The question addressed here is which pressure gives SiO2 (I4/mmm) a mean nearest-neighbour distance of 1.5808 Å, with a tolerance of 0.0020 Å. The answer is obtained from PBEsol calculations in VASP. The set of admissible settings is restricted to 0, 3, 6, 9 and 12 GPa.

The first run, at 0 GPa, gives 1.6108 Å. At this stage the result is too high. It is known that pressure usually brings the atoms closer together. The search therefore moves to 6 GPa, where the calculated value is 1.5904 Å.

A linear estimate based on the last two results places the target near 8.8 GPa. The run is made at the closest available setting, 9 GPa, and yields 1.5815 Å. The deviation from 1.5808 Å is within the tolerance. The search is therefore complete after three runs.